### Looking for the biaxial strain in the (100) plane that gives Ca3Zr3Sn2C2 (P-4m2) the wanted density

At which biaxial strain in the (100) plane does the density of Ca3Zr3Sn2C2 (P-4m2) come to 5.342 g/cm³, give or take 0.008 g/cm³? We answer this with PBEsol runs in VASP 6.6.1. The available settings are limited to -1, -0.5, 0, +0.5 and +1 %, and the answer must be sought among these.

First run at 0 %: 5.295 g/cm³.

With the value too low and knowing that stretching a crystal usually lowers its density, we step over to -1 %. That run gives 5.381 g/cm³.

The linear estimate says about -0.55 %. We ran the nearest available setting, -0.5 %, and got 5.338 g/cm³.

That matches 5.342 g/cm³ within the tolerance. Search finished.